The question is which biaxial strain in the (001) plane brings the mean nearest-neighbour distance of Ba2LaCu3O7 (Pmmm) to 2.1423 Å, within 0.0040 Å. Calculations with PET-OMat-S in UPET 0.3.1 answer it. Runs are available only at -3, -1.5, 0, +1.5 and +3 %.

At 0 % the result is 2.1234 Å. The result so far is too low, and stretching a crystal usually moves its atoms apart. This points to +1.5 %, which gives 2.1441 Å. The target is 2.1423 Å, and this result is within tolerance. The search ends after two runs. Exactly 2.1423 Å corresponds, by interpolation, to about +1.37 %.